Target ionisation energy within films that contain carbon

Goal: find which of 10 films that contain carbon has an ionisation energy of 4.820 eV, within 0.100 eV. The ionisation energy is calculated for one candidate at a time with LDA in VASP 6.6.1. Relaxation was done separately, with r2SCAN, ahead of these calculations. From earlier calculations, band gap for each candidate is as follows.

| candidate | crystal structure | film | band gap (eV) |
|---|---|---|---|
| SiC(11-20) | wurtzite | 6.2 Å, H-capped | 3.27 |
| Rb2PdC2(11-20) | P-3m1 | 10.7 Å | 1.15 |
| GeSiC2(100) | P-4m2 | 7.9 Å, H-capped | 2.05 |
| KCSN(010) | Pbcm | 16.4 Å | 3.99 |
| Li2CN2(100) | I4/mmm | 3.7 Å | 3.59 |
| TiSiC2(11-20) | P3m1 | 9.7 Å | 0.89 |
| Na5LiC6(010) | Imm2 | 12.1 Å | 3.30 |
| BaMgC2O6(11-20) | R-3m | 7.5 Å | 3.73 |
| Na2PtC2(11-20) | P-3m1 | 4.5 Å | 0.75 |
| Si3Ge4C(11-20) | P3m1 | 3.7 Å | 0.70 |

Earlier results for films that contain carbon show that those with a larger band gap mostly have a higher ionisation energy. This guides the choice.

1. Starting with Li2CN2(100): 5.192 eV.
2. The value lies above the target. A smaller band gap is called for, and SiC(11-20), at 3.27 eV, gives 5.413 eV.
3. SiC(11-20) breaks the rule of thumb: its result lies further from the target. The band gap does not settle everything, and the search continues. Since the value is too high, GeSiC2(100) is tried next for its smaller band gap of 2.05 eV. It gives 4.873 eV.

Close enough to 4.820 eV, so this crystal is the one looked for.